Question: at which biaxial strain in the (0001) plane does the band gap of Na2BiSbO6 (R3) reach 1.579 eV, within 0.020 eV? Calculations with PBE+D3(BJ) in SIESTA answer it. Before these calculations, the crystal structures had been relaxed with PBE. The only available settings are -1, 0, +1 and +2 %.

At +1 %, the first run gives 1.323 eV. The result is too low. To find the direction, a second run is made at +2 %, which gives 1.183 eV. A straight line through the last two runs reaches the target at about -0.8 %. The nearest available setting, -1 %, gives 1.580 eV. The target, 1.579 eV, is reached within tolerance, so the search ends here after three runs.